The density is to be 6.82 g/cm³, within 0.10 g/cm³, for one of 11 crystals of space group P2/m that contain sulfur. Candidates are calculated singly with r2SCAN+D3(BJ), using VASP.

The table gives the known mean atomic mass of each candidate.

```
candidate  mean atomic mass (u)
TaMoSe2S2                  83.2
ZrSiS4                     41.3
PtSnTe2S2                 105.5
Hf3NbS8                    73.7
TaReMo2S8                  68.0
TiPtTe2S2                  93.7
ZrSn3S8                    58.7
ZrHfTi2S8                  51.8
Pt2Se3S                   109.9
Zr3TaS8                    59.3
ZrPtS4                     69.1
```

We are guided by earlier results for crystals of space group P2/m that contain sulfur: where the mean atomic mass is higher, the density is mostly higher as well.

First, Pt2Se3S: 8.86 g/cm³.

The value is too high. Moving to a lower mean atomic mass, TaMoSe2S2 (83.2 u) gives 6.90 g/cm³.

This crystal therefore meets the requirement, which ends the search.